The question addressed here was at which shear strain between [100] and [001] the minimum direct gap of AlGaIn2N4 (I-4) would equal 0.88 eV to within 0.01 eV. It was answered with PBE+D3(BJ) calculations in CP2K 2026.2. The grid of settings comprised 0, +1.5, +3 and +4.5 % only.

The first run, at 0 %, gave 0.96 eV.

The starting run was made at the end of the available range, and its value was too high. Only settings on one side were left, and +3 % was tried next. It gave 0.88 eV. The result met the target of 0.88 eV within the tolerance, so no further runs were made.